### Search over thickness of a film with (100) faces for a target mean nearest-neighbour distance of FeNi (C2/m)

The aim was to find the thickness of a film with (100) faces at which the mean nearest-neighbour distance of FeNi (C2/m) reached 2.4591 Å, within 0.0005 Å. Each run was a PBE calculation in VASP. Runs were possible only at 4.1, 8.2, 12.3 and 16.4 Å.

The starting point was 8.2 Å, where the value came out as 2.4534 Å. Since the result was too low and a single run did not show the direction, 12.3 Å was tried next. The value there was 2.4579 Å. Continuing the same way, the next run was made at 16.4 Å, giving 2.4591 Å. That value was close enough to 2.4591 Å, and the search stopped there, having taken three runs.